## Selecting from point defects in crystals that contain mercury by change in volume per atom

We look for a crystal among 14 point defects in crystals that contain mercury with a change in volume per atom of −2.6 %, to within 0.2 %. Each candidate is calculated separately, using PBE in GPAW.

The table below lists the distance to the site's neighbours of every candidate, as known from earlier calculations.

```
candidate,crystal structure,defect,mean distance to neighbours (Å)
Cd5HgTe4Se2,P3m1,"Bi-doped, cell of 36 atoms",2.884
CuHgSBr,Pmma,25% Se,2.469
LiHgP,R3m,"12.5% Se, +3% biaxial strain in the (111) plane",2.850
Zn2HgSeS2,P3m1,"Au-doped, cell of 36 atoms",2.570
ZnHg4Te5,R3m,"As-doped, cell of 30 atoms",2.614
Hg3Te2S,P3m1,"Ga-doped, cell of 24 atoms",2.706
Zn5HgTe4Se2,P3m1,25% Sb,2.669
Ga2HgSe4,I-4,25% Ti,2.466
ZnHg2Te2Se,I-4m2,10% P,2.429
HgZnTe2,P3m1,5.56% P,2.414
ZnCd2HgTe4,I-4,"Bi-doped, cell of 32 atoms",3.065
Cd4Hg2Se3S3,P3m1,25% Ga,2.508
CdHgTeS,Pmm2,"Bi-doped, cell of 32 atoms",2.898
Zn3HgS4,P3m1,"6.25% Br, +0.75% biaxial strain in the (0001) plane",2.850
```

For point defects in crystals that contain mercury, earlier results suggest that the change in volume per atom is mostly larger when the distance to the site's neighbours is larger. The choice of candidates follows this trend. Our first calculation, for CuHgSBr with 25% Se, gives a change in volume per atom of −0.6 %. The result is above the target. We move to a crystal with a smaller distance to the site's neighbours, HgZnTe2 with 5.56% P at 2.414 Å, and obtain −2.6 %. That settles it after two runs: this crystal is the one we were looking for.